The task is to find the biaxial strain in the (001) plane at which the band gap of Al2GaBAs4 (P-42m) reaches 0.384 eV, within 0.020 eV. We answer it with PBEsol calculations in VASP. Here the available settings are -1.2, 0, +1.2 and +2.4 %, and results exist for no others.

A first calculation at -1.2 % yields 0.586 eV.

We started at one end of the available settings, and the value there is too high. Only the settings on the opposite side can help, so the next run uses 0 % and yields 0.485 eV.

On a straight line through the last two points, the target lies at about +1.2 %. The closest setting we can use is +1.2 %, and there the result is 0.376 eV.

That is close enough to the target, and the search is complete after three runs.